**Biaxial strain in the (0001) plane needed for a given in-plane stress in Ga6AsP2N3 (P3m1)**

At which biaxial strain in the (0001) plane does the in-plane stress of Ga6AsP2N3 (P3m1) reach -5.6 GPa, within 0.5 GPa? Calculations with PBEsol in VASP answer this. The runs are limited to -2.4, -1.2, +1.2 and +2.4 %.

At +2.4 %, the first run yields 4.7 GPa. The current value is too high. The next setting follows from physics, because more stretching needs more tensile stress. We choose -1.2 %. It yields -2.7 GPa. The last two runs, joined by a straight line, hit the target near -2.6 %. The closest available setting is -2.4 %, which gives -5.6 GPa. This is within the tolerance of the target, -5.6 GPa. The search ends here, after three runs.